### Searching crystals of space group I4/m for a target maximum zone-centre phonon frequency without LO shift

Which of these 8 crystals of space group I4/m has a maximum zone-centre phonon frequency without LO shift of 826.4 cm⁻¹, to within 2.0 cm⁻¹? We find out by calculating candidates one after another with LDA in the unnamed code.

From earlier calculations, the candidates have the following values of volume per atom:

| candidate | volume per atom (Å³) |
|---|---|
| TaPb2BiO6 | 14.408 |
| Ca2TaBiO6 | 13.534 |
| Ba2TaBiO6 | 15.087 |
| Sr2TaBiO6 | 14.194 |
| Sc2ZnSiO6 | 9.344 |
| Sr2HfTiO6 | 12.253 |
| Sr2HfPbO6 | 13.615 |
| Sr2ZrHfO6 | 13.220 |

Earlier results for crystals of space group I4/m show that a larger volume per atom mostly goes with a lower maximum zone-centre phonon frequency without LO shift. We use that to guide the choice.

First up is Ba2TaBiO6, with a maximum zone-centre phonon frequency without LO shift of 782.6 cm⁻¹.

Below target, so on to Ca2TaBiO6, where the volume per atom is smaller (13.534 Å³). It gives 823.0 cm⁻¹.

The straight line through the two most recent results hits the target at about 13.403 Å³ in volume per atom. Nearest remaining is Sr2ZrHfO6, at 13.220 Å³, giving 827.3 cm⁻¹.

The search is done, since this crystal is the match. Total: three runs.